Finding a target volume per atom among crystals of space group P6mm

Which of 9 crystals of space group P6mm has a volume per atom of 18.09 Å³, within 0.40 Å³? The volume per atom is calculated with PBE in VASP, one candidate at a time. The mean atomic mass of each candidate is already known. The table lists it.

| candidate | mean atomic mass (u) |
|---|---|
| RbP2O5 | 28.4 |
| B2SbP3 | 39.4 |
| Mg3CdS2 | 41.6 |
| Sc2AlN2 | 29.0 |
| Si3Cl2 | 31.0 |
| SnSe2 | 92.2 |
| HoNbSe3 | 98.9 |
| ZnBe2Se3 | 53.4 |
| SnH2 | 40.2 |

Earlier work on crystals of space group P6mm shows a trend. A higher mean atomic mass mostly comes with a larger volume per atom. The next candidate is chosen with this in mind.

1. We start with Si3Cl2. The calculated volume per atom is 22.70 Å³.
2. Since the result is too high, RbP2O5 comes next. Its mean atomic mass of 28.4 u is lower. The calculation gives 14.60 Å³.
3. This is too low. So a crystal with a higher mean atomic mass is next: Sc2AlN2, with a mean atomic mass of 29.0 u. It gives 16.78 Å³.

No crystal was found. The window for the mean atomic mass was 29.0 u to 31.0 u. This window follows from the data and from the rule behind the search. None of the untried candidates falls inside it. The closest result was 16.78 Å³, for Sc2AlN2.